Looking among crystals that contain aluminium for a given minimum direct gap

I look among 11 crystals that contain aluminium for one with a minimum direct gap of 5.1 eV, to within 0.1 eV. Each candidate is calculated in turn with r2SCAN in the unnamed plane-wave code.

The formation energy of every candidate is known from earlier calculations. I list them here.

| candidate | structure | formation energy (eV/atom) |
|---|---|---|
| LuYAl2O6 | Imm2 | −3.5936 |
| AlInBAs3 | Imm2 | −0.1255 |
| Al2In2SbP3 | Amm2 | −0.4108 |
| HfAl2PbO6 | P4/mmm | −2.7309 |
| AlIn2BP4 | Cm | −0.2219 |
| AlIn5As2P4 | Cm | −0.4303 |
| CaAl2Te4 | P-42m | −0.8386 |
| LiAlCd2Se4 | I-42m | −1.0143 |
| ScAlAsN | P3m1 | −1.2235 |
| Al3BiO6 | R3 | −2.6442 |
| AlGaIn2N4 | R3m | −0.5050 |

Among crystals that contain aluminium, a higher formation energy has mostly gone with a smaller minimum direct gap in earlier results, so I let the formation energy guide my choice.

First candidate: CaAl2Te4. Its minimum direct gap comes out as 1.9 eV. Too low, so next a crystal with a lower formation energy: LuYAl2O6, at −3.5936 eV/atom. It gives 5.1 eV. That is the one. I stop here.